We search among 11 films with (001) faces for one with an ionisation energy of 7.6 eV within 0.1 eV, computing one candidate at a time with HSE06 in VASP. The structures come from a prior relaxation with PBEsol. For each candidate, the band gap is known from earlier calculations. The table lists these values.

```
candidate        crystal structure                     film  band gap (eV)
CuAgCl2(001)                     –  11 Å, Cu at the surface          2.375
Ge3Sn3S4O8(001)                  –    8 Å, S at the surface          1.375
RbTcO4(001)                 I4_1/a                   13.1 Å          4.902
SnS2(001)                    Fd-3m                    7.8 Å          1.937
KCl(001)                 rock salt                    6.2 Å          6.151
Sc2SnSe2O3(001)                  –  10 Å, Se at the surface          0.763
CO2(001)                  P4_12_12                    7.0 Å          7.513
HfO2(001)                   rutile                    8.0 Å          4.553
SiGeSn(001)                   C2/m         16.0 Å, H-capped          1.224
Si3Ge2(001)                   C2/m         10.6 Å, H-capped          1.927
ZrO2(001)                 P4_2/mnm                    9.7 Å          5.406
```

Among films with (001) faces, a larger band gap mostly goes with a higher ionisation energy, according to earlier results. We use this to pick the next candidate.

We start with SiGeSn(001). The calculation gives 4.9 eV.

The result lies below the target. We move to a larger band gap and choose ZrO2(001) (5.406 eV), which yields 7.1 eV.

A straight line through the last two results puts the target at a band gap of about 6.356 eV. Among the remaining candidates KCl(001) comes nearest (6.151 eV), and it gives 7.2 eV.

Too low. Next comes CO2(001), with a larger band gap of 7.513 eV. We obtain 10.5 eV.

We end the search after four runs with no crystal found. Applied to the values obtained, the rule that guides the search requires a band gap between 6.151 eV and 7.513 eV. All untried candidates lie outside this window. The closest value is KCl(001)'s, 7.2 eV.